A search among crystals of space group R-3m for a given density

Among 13 crystals of space group R-3m, a crystal with a density of 5.7 g/cm³, within 0.2 g/cm³, is sought. Each candidate is calculated in turn with MACE-MPA-0 using MACE. Each candidate is listed below with its mean atomic mass, which is already known.

| candidate | mean atomic mass (u) |
|---|---|
| Hf8C5 | 114.5 |
| Pb5TeSe2S2 | 138.6 |
| Ni3PtSi8 | 49.7 |
| Zr2CN | 52.1 |
| Ti4C3N | 30.2 |
| TiIn | 81.3 |
| AlNiCu2 | 53.2 |
| Hf5B4C | 94.8 |
| SnPbSe2 | 121.0 |
| VPbO2 | 72.5 |
| GaHO2 | 25.7 |
| Cd2AsI | 106.7 |
| AlInCu2O4 | 41.6 |

In earlier results for crystals of space group R-3m, the density is mostly higher when the mean atomic mass is higher. This relation is used to select the next candidate.

The calculation for Pb5TeSe2S2, chosen first, gives a density of 7.7 g/cm³. With the result too high, the search turns to a lower mean atomic mass. Cd2AsI, with 106.7 u, gives 6.3 g/cm³. The linear estimate from the last two results is a mean atomic mass of about 93.0 u. Hf5B4C, with 94.8 u, is the nearest remaining candidate. Its result is 11.3 g/cm³. For Hf5B4C, the result departed from the target, in contrast to the expected trend. This shows that the mean atomic mass alone does not decide the result. The search continues. Since the value exceeds the target, a crystal with a lower mean atomic mass is chosen next. This is GaHO2, at 25.7 u, which gives 5.3 g/cm³. A linear estimate based on the last two results points to a mean atomic mass of about 30.3 u, and Ti4C3N, the nearest remaining candidate at 30.2 u, yields 5.0 g/cm³. The result for Ti4C3N moved away from the target, contrary to the working rule, so the mean atomic mass does not determine the outcome alone. The search continues. With the result too low, the search turns to a higher mean atomic mass. AlInCu2O4, with 41.6 u, gives 5.6 g/cm³. The result agrees with the target of 5.7 g/cm³ within the tolerance. The search ends with this crystal.